This example shows how to search for the pressure that brings the volume per atom of CuRh (Cmmm) to 12.24 Å³, within 0.04 Å³. Each run is a PET-MAD-S 1.6 calculation in UPET 0.3.1. Only the following settings are available for the runs: 0, 3, 6 and 12 GPa.

We begin at 0 GPa, which gives 12.96 Å³. At the moment the value is too high. It helps to recall that pressure lowers the volume per atom. Following this, we choose 3 GPa, and the result is 12.75 Å³. A linear estimate from the last two runs points to about 10.3 GPa. The nearest setting we can use is 12 GPa, and it gives 12.24 Å³. That falls within the tolerance, and the search is complete.

For reference, here are all of the runs from this example, in the order we made them.

| pressure (GPa) | volume per atom (Å³) |
|---|---|
| 0 | 12.96 |
| 3 | 12.75 |
| 12 | 12.24 |